The aim is an ionisation energy of 6.2 eV (tolerance 0.1 eV) for BeSe (wurtzite), to be reached by varying the thickness of a film with (11-20) faces. Calculations use PBE in GPAW. Runs can be carried out only at 3.7, 7.3, 11 and 14.6 Å, with no intermediate settings.

At 11 Å, the initial calculation yields 6.0 eV. The value is too low. To learn which way to move, a second run at 14.6 Å is made, giving 5.9 eV.

That step was in the wrong direction. A run on the opposite side, at 7.3 Å, yields 6.2 eV. The result is close enough to the target of 6.2 eV, so no further runs are needed.